Control of volume per atom in CaO (rock salt) by biaxial strain in the (001) plane

Problem: determine the biaxial strain in the (001) plane that gives CaO (rock salt) a volume per atom of 14.76 Å³ ± 0.05 Å³. Method: PBE, as run in GPAW. For this question, the available settings are 0, +1.2, +2.4 and +3.6 % only.

The first run, at 0 %, gives 14.16 Å³. The current value is too low, and stretching a crystal usually gives it more volume. Accordingly, +2.4 % is chosen next. It gives 14.66 Å³. The value moved toward the target without reaching it, so we continue to +3.6 %. The result is 14.91 Å³. Thus no setting qualifies. The target of 14.76 Å³ is bracketed by +2.4 % and +3.6 %, adjacent in the list of settings, and both fall outside the tolerance. Closest: +2.4 %, with 14.66 Å³. Linear interpolation between the two results: about +2.9 %.